The question was which of these 11 crystals of space group P2_1 has a Debye temperature of 216 K, give or take 10 K. I ran the candidates one by one with SevenNet-l3i5 in SevenNet. From earlier calculations, the candidates have the following volumes per atom.

| candidate | volume per atom (Å³) |
|---|---|
| CoPdGe2 | 14.51 |
| WMoO6 | 14.49 |
| Ru2SiGe | 14.06 |
| Ga2FeCo | 13.00 |
| SiGeP2O | 18.30 |
| AlGaInN3 | 12.59 |
| NiRuSi2 | 12.36 |
| CoIrSiGe | 13.41 |
| ScNbO4 | 11.31 |
| CoNiSiGe | 11.91 |
| NiRuSiGe | 13.09 |

Earlier results help here. For crystals of space group P2_1, those with a larger volume per atom mostly show a lower Debye temperature. So the volume per atom guides the search. Ga2FeCo came first, with a result of 261 K. That is too high, so I picked a crystal with a larger volume per atom: CoIrSiGe, at 13.41 Å³. It gave 289 K. That didn't follow the rule. The result for CoIrSiGe moved away from the target, so more than volume per atom matters here. I kept going. Since the last value is too high, the next candidate is CoPdGe2, with a larger volume per atom of 14.51 Å³. We obtain 220 K. This one fits, so I stopped here.